## A worked example: setting the density of Zn2GeSnN4 (Pc) through the biaxial strain in the (010) plane

Our question concerns Zn2GeSnN4 (Pc): for which biaxial strain in the (010) plane is its density equal to 6.20 g/cm³, within a tolerance of 0.01 g/cm³? We answer it by calculation, using VASP 6.6.1 with PBE. It should be kept in mind that runs are possible at -1.5, -1, -0.5 and 0 % and at no other settings.

At -0.5 %, the calculated value is 6.16 g/cm³. The value so far is too low. We know that stretching a crystal usually lowers its density, so the next setting to try is -1.5 %. It gives 6.23 g/cm³.

Assuming a straight line through the two most recent points, we expect the target at about -1.07 %. The run at -1 %, the nearest available setting, gives 6.20 g/cm³. The value of 6.20 g/cm³ at -1 % lies within the tolerance of the target, 6.20 g/cm³, so no further runs are required. The search took three runs.